**Lattice parameter a of HfPbO3 (cubic perovskite) as a function of pressure**

At which pressure does the lattice parameter a of HfPbO3 (cubic perovskite) reach 4.148 Å, within 0.002 Å? Calculations with PBE in Quantum ESPRESSO answer this question. At present, runs can be set up at 0, 2, 4 and 6 GPa only.

The first run, at 0 GPa, gives 4.164 Å. So far the value is too high. Since pressure usually shortens the lattice parameters, the next setting lies on the side that corrects this, and 4 GPa gives 4.132 Å. The last two runs, joined by a straight line, point to about 2.0 GPa. Taking the nearest setting, 2 GPa, gives 4.147 Å. This lies within the tolerance, and the search ends here.